Our target is a density of states near the Fermi level of 0.94 states/eV per atom, within 0.02 states/eV per atom, among 12 crystals of two elements. The density of states near the Fermi level is calculated one crystal at a time with PW91 in FLEUR MaX-R8.1. The structures used here had already been relaxed with r2SCAN. Each candidate's mean atomic mass is known in advance, and the table lists it.

```
candidate    structure  mean atomic mass (u)
W3Mo              R-3m                 161.9
MoN          NiAs type                  55.0
Hf2P             P-62m                 129.3
Ta3Ge5          P4/mmm                 113.2
Li3Zn2            R-3m                  30.3
AgPt3       Cu3Au type                 173.3
NbN        zinc blende                  53.5
SrSi2           P6/mmm                  47.9
AlP2            P6/mmm                  29.6
ZrF2            I4/mmm                  43.1
YAl2       cubic Laves                  47.6
WN             WC type                  98.9
```

We can use a trend from earlier results. For crystals of two elements, the density of states near the Fermi level is mostly higher where the mean atomic mass is higher.

Starting with W3Mo, we get 0.50 states/eV per atom.

Since the result is below the target, we pick AgPt3, with a higher mean atomic mass of 173.3 u. Result: 0.94 states/eV per atom.

Close enough to 0.94 states/eV per atom. This crystal is the one we were after.